# Picking a crystal by transverse speed of sound among crystals that contain tin

Among 14 crystals that contain tin, I looked for one with a transverse speed of sound of 3.867 km/s, give or take 0.100 km/s. Each candidate was calculated separately with PET-OMat-S in UPET. Earlier calculations give the following mean nearest-neighbour distance for the candidates:

```
candidate,structure,mean nearest-neighbour distance (Å)
NiAgSn2,P-3m1,2.6569
Si6Ge5Sn,P31m,2.4177
InCuSn,half-Heusler,2.7776
Co2Sn3Pb,Fmm2,2.7605
Si4GeSn2C5,Pm,1.9725
ZnSnSeS,P4/mmm,2.7785
InAgSn,P3m1,2.9835
GeSnTeSe,P1,2.7560
Sc6TlSnB2,Fm-3m,2.5292
Pd3Sn7,Im-3m,2.8632
In2CdSnAs2P2,Fmm2,2.5992
Si5GeSnC3,Cm,2.0085
ZrSnS4,P-4m2,2.5274
Si3Ge3Sn2,Pm,2.4805
```

The earlier results for crystals that contain tin point to a trend: a larger mean nearest-neighbour distance mostly goes along with a lower transverse speed of sound. That's what guides the choice here.

Starting with Si4GeSn2C5, the calculated transverse speed of sound is 4.567 km/s.

Too high. Moving to a larger mean nearest-neighbour distance, the next candidate is Si5GeSnC3 (2.0085 Å), which gives 3.927 km/s.

This crystal fits 3.867 km/s, which means the search is over after two runs.